**Searching crystals of three elements for a chosen effective electron mass**

To find which of 12 crystals of three elements reached an effective electron mass of 0.147 mₑ, within 0.010 mₑ, candidates were calculated singly with revPBE in FLEUR. Before these calculations, the crystal structures had been relaxed with PBEsol. Previous calculations supplied the starting point, namely the band gap of each candidate, listed here.

```
candidate,structure,band gap (eV)
Zn3CdTe4,Cm,1.158
Ca4As2O,I4/mmm,1.212
MgHgS2,P-4m2,1.288
Zn2TeS,P3m1,0.432
LaTeF,P4/nmm,0.565
K4Br3Cl,Im-3m,4.620
YGaO3,R-3c,4.224
AlBN2,R-3m,2.705
LiInO2,P6_3/mmc,2.072
Al4Sb3As,I-42m,1.139
ScInN2,R3m,1.388
KTaO3,cubic perovskite,2.264
```

Among crystals of three elements, a larger band gap had mostly gone together with a larger effective electron mass in earlier results. The search made use of this.

First came AlBN2, and its effective electron mass turned out to be 0.438 mₑ. With the result too high, the next pick was Zn2TeS, whose band gap was smaller at 0.432 eV. It gave 0.153 mₑ. With that result, the search had found its crystal after two runs.